### Finding the thickness of a film with (100) faces that gives GeO2 (rutile) a target band gap

This search asks at which thickness of a film with (100) faces the band gap of GeO2 (rutile) reaches 3.486 eV, within 0.030 eV. HSE06@PBE calculations in GPAW answer it. Before these calculations, we relax all crystal structures with PBE. A run is possible at 6.7, 11.2, 15.6 and 20.1 Å, and at no setting in between or beyond.

Starting at 15.6 Å, the calculation gives 3.317 eV. Since the value is too low and one run gives no direction, the next run goes to 6.7 Å. It returns 3.813 eV. The target lies between the results at 6.7 Å and 15.6 Å, so the next run goes to 11.2 Å, between them. It gives 3.501 eV. The result is close enough to the target, and no further run is needed.